## Looking for a target ionisation energy among films that contain oxygen

Using PW91 in GPAW, we calculate the ionisation energy of 12 films that contain oxygen one by one until one comes within 0.1 eV of 6.6 eV. These calculations start from structures that had already been relaxed with PBEsol. We start from the band gap of the candidates, which earlier calculations have already provided.

\begin{tabular}{lrrr}
\hline
candidate & crystal structure & film & band gap (eV) \\
\hline
LiNbO3(0001) & R-3 & 18.9 Å & 3.82 \\
InCuO2(11-20) & R3m & 3.4 Å & 0.86 \\
TiO2(001) & – & 9 Å, O at the surface & 2.67 \\
SnO2(001) & rutile & 6.4 Å & 0.90 \\
ZnO(001) & rock salt & 14.9 Å & 0.87 \\
TaGaO4(110) & I4\_1/amd & 9.1 Å & 3.44 \\
In2O3(0001) & R-3c & 9.7 Å & 1.47 \\
Nb2O5(010) & Pmmn & 6.4 Å & 1.64 \\
MnWO4(001) & P2/c & 10.0 Å & 0.84 \\
LiTaO3(11-20) & R3c & 7.7 Å & 2.96 \\
AlGaO3(11-20) & R-3 & 4.9 Å & 2.06 \\
ZrTiO4(100) & I-4m2 & 9.7 Å & 2.41 \\
\hline
\end{tabular}

In earlier results for films that contain oxygen, the crystals with a higher ionisation energy were mostly the ones with a larger band gap, so we use the band gap to guide the search. The first candidate is Nb2O5(010), and its ionisation energy comes out as 5.8 eV. To bring the value up, we choose a crystal with a larger band gap, namely TiO2(001) (2.67 eV). The result is 6.7 eV. This one is close enough to 6.6 eV: TiO2(001) gives 6.7 eV. That makes two runs altogether.